Here the question is which of 12 crystals that contain hafnium gives a formation energy of −3.1002 eV/atom. A deviation of 0.1000 eV/atom is allowed. The formation energy is calculated candidate by candidate, using MACE-MPA-0 in MACE 0.3.16. The table below shows the mean nearest-neighbour distance for each candidate. These values come from earlier calculations.

| candidate | mean nearest-neighbour distance (Å) |
|---|---|
| ZrHfPtP (P2_1/m) | 2.6028 |
| HfTa2WC4 (R3m) | 2.2254 |
| ZrHfTi6O16 (Pmmm) | 1.9762 |
| HfTi3Si4 (P2_1/m) | 2.4893 |
| HfTi2C3 (P-3m1) | 2.2129 |
| HfTiWC (P-6m2) | 2.3709 |
| HfW3Si5 (Cm) | 2.5717 |
| Hf2Pt3Rh3B2 (P4mm) | 2.2291 |
| Hf3MoSi4 (Pm) | 2.5325 |
| HfTi2NbO8 (P422) | 1.9442 |
| ZrHf2GeO8 (P-4m2) | 2.0077 |
| Sr2HfSnO6 (I4/m) | 2.1857 |

Among crystals that contain hafnium, a larger mean nearest-neighbour distance mostly goes with a higher formation energy. Earlier results show this. We use it to pick the next candidate. First comes HfTi2C3. Its result is −0.8806 eV/atom. That is too high. So the next crystal should have a smaller mean nearest-neighbour distance. The choice is ZrHfTi6O16, with a mean nearest-neighbour distance of 1.9762 Å. It gives −3.2641 eV/atom. A linear estimate from the last two results gives a mean nearest-neighbour distance of about 1.9925 Å. ZrHf2GeO8 is nearest among those left. Its mean nearest-neighbour distance is 2.0077 Å, and it gives −3.0296 eV/atom. That is close enough to −3.1002 eV/atom. So this crystal is the answer. It took three runs.